Calculations with HSE06+D3(BJ), run in the unnamed plane-wave code, can tell us at which strain along [100] under uniaxial stress the band gap of V2O5 (P2_1/m) comes to 3.094 eV, within a tolerance of 0.004 eV. The calculations can only be carried out at a fixed set of settings, namely -1.2, 0, +1.2 and +2.4 %.

We begin at 0 %, which gives 3.019 eV. Since the result lies below the target and one run says nothing about the trend, a second run follows at -1.2 %. The result is 3.016 eV. The last step went the wrong way, so the next run is at +1.2 %, on the other side. It gives 3.046 eV. Continuing in the same direction, to +2.4 %, gives 3.096 eV, since the previous step had not gone far enough. The value now falls within the accepted range around the target, so the search is complete after four runs. Interpolated between the runs, the point of exactly 3.094 eV lies near +2.35 %.